This section searches 10 crystals that contain phosphorus for a transverse speed of sound of 2.6 km/s within 0.1 km/s, calculating one candidate at a time with PET-OMat-S in UPET 0.3.1.

From earlier calculations, the volume per atom of the candidates is as follows.

| candidate | structure | volume per atom (Å³) |
|---|---|---|
| AlGa2In2As4P | Cm | 25.3 |
| Na4Ag5P3 | P-1 | 32.9 |
| LiMgCo12P8 | P-6m2 | 11.3 |
| Al3GaSbAs2P | Cm | 24.4 |
| In4SbAsP2 | R3m | 29.6 |
| LuCo3P2 | P6/mmm | 12.9 |
| Al2PN | Pmc2_1 | 15.0 |
| In3AsP2 | I-4m2 | 27.5 |
| AlGa3In2P6 | Pm | 22.6 |
| B3P2N | Cmc2_1 | 9.6 |

For crystals that contain phosphorus, previous calculations indicate that the transverse speed of sound is mostly lower where the volume per atom is larger. The candidates are selected on this basis.

The search begins with AlGa3In2P6. Its transverse speed of sound is 3.2 km/s.

Since the value is too high, the search moves to a larger volume per atom and takes AlGa2In2As4P (25.3 Å³), which yields 2.6 km/s.

The crystal thus meets the target of 2.6 km/s, and no further candidate is examined.